At which strain along [010] under uniaxial stress does the transverse strain of Ca2RuO4 (Cmce) come to -0.508 %, within 0.050 %? We answer this with PBEsol runs in VASP 6.6.1. We can run the calculations only at -1.5, -0.75, +0.75 and +1.5 %.

The run at -0.75 % gives 0.275 %.

The value so far is too high. Since a crystal that is stretched in one direction usually shrinks across it, the next run moves to +1.5 %, which gives -0.532 %.

That is within the tolerance. The search takes two runs in total.